Identifying a crystal with a given Debye temperature among crystals that contain tantalum

We sought to identify which of 14 crystals that contain tantalum has a Debye temperature of 566.3 K, to within 10.0 K, by calculating the Debye temperature of one candidate at a time with SevenNet-0 in SevenNet. The table below gives the volume per atom of every candidate as known from previous calculations.

| candidate | structure | volume per atom (Å³) |
|---|---|---|
| TaAg4 | I4/m | 17.9 |
| TaRuO4 | P2_1/c | 10.5 |
| KNaTa2O6 | P4/mmm | 12.9 |
| TaMo3C4 | Pm-3m | 10.7 |
| YTaSi2O8 | I-4 | 10.2 |
| Ta3NbN4 | C2 | 11.0 |
| Hf2Ta3C5 | C2/m | 11.7 |
| TaNbP2 | Pmm2 | 16.1 |
| TaNbC2 | P-6 | 12.3 |
| Li2TaPO6 | R3 | 9.1 |
| Ta3Mo2 | R-3m | 17.2 |
| TaIrO4 | Pmn2_1 | 11.7 |
| Mg2TaN3 | C2/m | 10.7 |
| TaCrO4 | Cmcm | 13.3 |

In previous work on crystals that contain tantalum, crystals with a larger volume per atom were found for the most part to have a lower Debye temperature. This observation informed the order in which candidates were examined. We began with TaIrO4, for which the Debye temperature was calculated to be 335.8 K. The result lies below the target. The next candidate, Li2TaPO6, has a smaller volume per atom (9.1 Å³) and gave 685.5 K. A linear estimate based on the two latest results puts the target near a volume per atom of 10.0 Å³. The nearest remaining candidate is YTaSi2O8, with 10.2 Å³, which yielded 564.3 K. As the value lies within the tolerance, this is the crystal sought, found after three runs.